### Y2Ga8Cu (P4/mmm): finding the strain along [100] under uniaxial stress that gives a chosen volume per atom

At what strain along [100] under uniaxial stress does the volume per atom of Y2Ga8Cu (P4/mmm) reach 18.49 Å³, within 0.01 Å³? Calculations with PET-MAD-S 1.6 in UPET 0.3.1 answer this question. Only the settings -0.5, 0, +0.5 and +1 % can be computed.

A first calculation at 0 % gives 18.44 Å³. At this stage the value is too low. Because stretching a crystal usually gives it more volume, the search moves to +0.5 %. The result is 18.49 Å³. This value is close enough to the target of 18.49 Å³. No further run is needed.